# Tuning the volume per atom of In4AsP3 (I2_12_12_1) through the share of In replaced by Al

The goal is to find the share of In replaced by Al at which the volume per atom of In4AsP3 (I2_12_12_1) comes to 21.4 Å³, give or take 0.2 Å³. The tool for this is PBE, run in VASP. The calculations could be run only at 0, 12.5, 62.5, 87.5 and 100 %.

We start at 87.5 %. The result is 22.1 Å³. That is too high. A single run does not show which way to go, so a second run follows at 12.5 %. It gives 26.4 Å³.

By a linear estimate, the target lies near 100 %. The next run uses the closest setting, 100 %. It returns 21.5 Å³. It lies within the tolerance of the target. No further run is needed.